Task: among 14 films with (111) faces, find one with a work function of 3.57 eV ± 0.06 eV. Candidates are calculated one by one with PBEsol in GPAW. From earlier calculations, the mean nearest-neighbour distance is available for every candidate. These values are tabulated below.

```
candidate,crystal structure,film,mean nearest-neighbour distance (Å)
HfTaIr6(111),–,"9 Å, Ta at the surface",2.6660
NbCo3(111),Cu3Au type,6.2 Å,2.4893
ScIr3(111),–,"9 Å, Sc at the surface",2.7101
YIn3(111),Cu3Au type,7.9 Å,3.1525
CoCu2(111),fluorite,6.3 Å,2.3154
Al(111),fcc,7.0 Å,2.8269
Ni3Cu2Si4(111),–,"9 Å, Cu at the surface",2.2458
LaIn3(111),–,"8 Å, In at the surface",3.1942
Y2In3Tl3(111),–,"10 Å, Tl at the surface",3.1733
Co3Mo(111),Cu3Au type,6.1 Å,2.4686
Nb(111),bcc,5.7 Å,2.6153
In2Au(111),antifluorite,3.8 Å,2.7769
Al2Pt(111),antifluorite,13.6 Å,2.5207
Ag2Au3(111),–,"12 Å, Ag at the surface",2.8783
```

The selection was guided by earlier results for films with (111) faces, according to which those with a larger mean nearest-neighbour distance mostly have a smaller work function.

1. The search begins with NbCo3(111), which gives 5.01 eV.
2. Too high. Next is LaIn3(111), whose mean nearest-neighbour distance is larger (3.1942 Å). Result: 3.55 eV.

This result meets the target of 3.57 eV, so the crystal sought has been found, after two runs.